The question is which pressure brings the lattice parameter c of Sr6TeCN2 (P4/mmm) to 10.0742 Å, within 0.0200 Å. Calculations with PBE in CP2K 2026.2 answer it. The set of possible settings is limited to 0, 1.5, 3 and 6 GPa.

Run one is at 1.5 GPa. It gives 10.1761 Å. The value so far is too high. It is known that pressure usually shortens the lattice parameters. This points to 3 GPa. The run there gave 10.0854 Å. This meets the target of 10.0742 Å within the tolerance. The search stops after two runs.